A worked search: volume per atom across crystals that contain cadmium

In this example we search 12 crystals that contain cadmium for one with a volume per atom of 31.7 Å³, within 0.9 Å³. Each candidate's volume per atom is calculated in turn with r2SCAN in VASP 6.6.1. The table below lists the mean atomic mass of each candidate, which is already known.

\begin{tabular}{lrr}
\hline
candidate & structure & mean atomic mass (u) \\
\hline
CdS & wurtzite & 72.23 \\
CdTe & P6/mmm & 120.00 \\
Mg3CdSe4 & I4/mmm & 62.65 \\
K2Cd & I4/mmm & 63.54 \\
CdI2 & P-3m1 & 122.07 \\
Na2GaCd & P6\_3/mmc & 57.03 \\
TaAl3Cd & Pm-3m & 74.86 \\
Cd3HgTe4 & I-42m & 131.03 \\
CdF2 & CdI2 type & 50.14 \\
Cd3C2 & P-3m1 & 72.25 \\
CdO2 & Pn-3m & 48.14 \\
CdSb2C & I-42d & 91.99 \\
\hline
\end{tabular}

Earlier results for crystals that contain cadmium show that those with a higher mean atomic mass mostly have a larger volume per atom. We use this to guide our choice.

We begin with Cd3C2, which gives a volume per atom of 15.9 Å³. Since the value is too low, we look for a higher mean atomic mass. CdTe has 120.00 u, and its result is 31.6 Å³. This is within the tolerance, so this crystal is the one we were looking for.